## The ionisation energy of films that contain lithium and the search for a target value

We look among 13 films that contain lithium for one with an ionisation energy of 4.87 eV, within 0.07 eV. The ionisation energy is calculated with r2SCAN+rVV10 in VASP 6.6.1, one candidate after another. The atomic positions and cell shapes had already been relaxed with PBEsol before the present calculations.

We begin from the band gap of the candidates, taken from earlier calculations and given in the table that follows.

| candidate | crystal structure | film | band gap (eV) |
|---|---|---|---|
| LiHC2O2(010) | P-1 | 9.4 Å | 3.40 |
| Li2Ga2TeS3(11-20) | – | 8 Å, Te at the surface | 2.09 |
| LiI(001) | – | 15 Å, Li at the surface | 5.05 |
| LiSbTe2(11-20) | P-3m1 | 8.5 Å | 0.69 |
| Li2SnO3(100) | Cmc2_1 | 5.0 Å | 3.02 |
| LiBr(10-10) | wurtzite | 7.2 Å | 5.78 |
| LiAgCl2(001) | – | 11 Å, Li at the surface | 2.57 |
| LiGaS2(11-20) | – | 8 Å, S at the surface | 2.57 |
| Li2AlGaO4(010) | C2/m | 7.1 Å | 3.17 |
| Li2Ga2SeS3(11-20) | – | 8 Å, Se at the surface | 2.40 |
| Li2Ga2S3O(11-20) | – | 8 Å, O at the surface | 2.71 |
| Na2LiN3O6(010) | Imm2 | 10.3 Å | 2.77 |
| LiMgN(101) | P4_2/mmc | 11.5 Å | 1.55 |

Earlier results for films that contain lithium show that those with a larger band gap mostly have a higher ionisation energy. We use this to guide the choice among the candidates. For Na2LiN3O6(010), the first candidate, the calculation yields 5.48 eV. Too high. Following the rule of thumb, we move to a smaller band gap and calculate Li2Ga2TeS3(11-20) (2.09 eV), which gives 6.05 eV. For Li2Ga2TeS3(11-20) the value has moved the wrong way, although the band gap suggested otherwise. This is a reminder that the band gap is only a rough guide, and the search continues. To bring the value down, the next candidate is LiSbTe2(11-20), with a smaller band gap, namely 0.69 eV. Its result is 4.83 eV. This value lies within the tolerance of the target, so this crystal is the one we were looking for.